## Finding the thickness of a hydrogen-capped film with (001) faces at which Ge (diamond) reaches a target electron affinity

For Ge (diamond), which thickness of a hydrogen-capped film with (001) faces brings the electron affinity to 3.58 eV? We accept a result within 0.03 eV. Calculations are done with PBE+D3(BJ), using VASP. Before these calculations, the structures had been relaxed with PBEsol. The setting is limited to a fixed set. It can take 4.3, 10, 15.6 and 21.3 Å, and nothing in between.

First run: 15.6 Å. Result: 3.77 eV.

The value is too high. We do not yet know the direction, so we try 10 Å. This gives 3.59 eV.

This meets the target of 3.58 eV. The search took two runs.